At which strain along [11-20] under uniaxial stress does W3MoSe6S2 (P3m1) have a minimum direct gap of 1.35 eV, within 0.01 eV? We answer this question with optB88-vdW calculations in VASP 6.6.1. The crystal structures come from an earlier relaxation with PBE+D3(BJ). The calculations are possible at -2.4, -1.2, 0, +1.2 and +2.4 % and at no other setting.

At 0 %, our first run yields 1.22 eV.
We are below the target but cannot yet tell which way to go, so we run at -1.2 % as well. This gives 1.29 eV.
From a linear estimate based on the last two runs, we expect the target near -2.2 %. We run at -2.4 %, the closest available setting, and obtain 1.35 eV.
The search stops here, with three runs in total, because this value matches 1.35 eV closely enough.

Here are all the runs described above, listed from first to last:

```
strain (%),minimum direct gap (eV)
0,1.22
-1.2,1.29
-2.4,1.35
```